## Finding the biaxial strain in the (001) plane that gives BaSrTi2O6 (P4/mmm) a target mean nearest-neighbour distance

The question here is at which biaxial strain in the (001) plane the mean nearest-neighbour distance of BaSrTi2O6 (P4/mmm) reaches 2.1123 Å, within 0.0020 Å. We answer it with PBEsol calculations in VASP. Only the following settings are available for runs: -1.5, 0, +1.5 and +3 %.

Our first setting is 0 %, which gives 2.1312 Å. We know that stretching a crystal usually moves its atoms apart. With the current value too high, the workflow steps to −1.5 % and obtains 2.1122 Å.

Since the value is within the tolerance, the workflow stops at this point. For exactly 2.1123 Å, interpolation between the runs gives a setting of roughly −1.49 %.